The task is to find the pressure at which Re2Mo2SeS7 (P3m1) has a volume per atom of 17.67 Å³, to within 0.03 Å³. The calculations use r2SCAN+D3(BJ) in the unnamed plane-wave code. The calculations can be set up for the following settings and no others: 0, 0.5, 1 and 1.5 GPa.

The first run, at 0 GPa, gives 18.18 Å³. The value so far is too high. Since pressure lowers the volume per atom, the next run uses 1 GPa. It gives 17.77 Å³. The step helped but was too small. At 1.5 GPa the result is 17.60 Å³. The target of 17.67 Å³ falls between the results for 1 GPa and 1.5 GPa. These are neighbouring settings, and no setting between them is available. Neither result is close enough. The nearest is 1.5 GPa, with 17.60 Å³, and a straight line between the two results reaches the target at roughly 1.29 GPa.